Adjustment of strain along [001] under uniaxial stress to reach the required density of Nb5Co4W (P4/mmm)

The task is to determine the strain along [001] under uniaxial stress that brings the density of Nb5Co4W (P4/mmm) to 10.16 g/cm³ within 0.01 g/cm³. All runs use HISS in the unnamed code. Calculations can be carried out for -0.75, 0, +0.75 and +1.5 % only, and at no other setting.

A first calculation at 0 % returns 10.20 g/cm³.

Value so far: too high. Known behaviour: stretching a crystal usually lowers its density. Next setting: +0.75 %, result 10.16 g/cm³.

The result meets the target of 10.16 g/cm³ within tolerance. The search ends after two runs.